### Worked example: which of the crystals of space group P3m1 has the wanted longitudinal speed of sound

The task is to find, among 13 crystals of space group P3m1, a crystal with a longitudinal speed of sound of 3.06 km/s, within 0.10 km/s. The longitudinal speed of sound is computed for one candidate after another, using SevenNet-0 in SevenNet.

For each candidate, the volume per atom is known from earlier work. We list them here.

| candidate | volume per atom (Å³) |
|---|---|
| Zn5HgSe2S4 | 22.42 |
| AlCoNi | 11.78 |
| VW7N8 | 10.17 |
| MgHgTeSe | 32.36 |
| LaY | 34.88 |
| YScAl2In2N6 | 11.62 |
| Mg3Se2S | 25.67 |
| Fe2Co5Cu3 | 11.27 |
| LiCoIrSi | 11.56 |
| ZnCd3Te2Se2 | 31.33 |
| Cd8Te4SeS3 | 31.60 |
| Zr4Hf2P5C | 17.39 |
| NbW2CN2 | 10.77 |

We can use a trend found in earlier results for crystals of space group P3m1. In these crystals, the longitudinal speed of sound is mostly lower where the volume per atom is larger. That guides our choice.

A first calculation for ZnCd3Te2Se2 yields a longitudinal speed of sound of 3.17 km/s. Too high. Next comes Cd8Te4SeS3, with a larger volume per atom of 31.60 Å³. It yields 3.12 km/s. The result agrees with the target 3.06 km/s within the tolerance. The search ends with this crystal after two runs.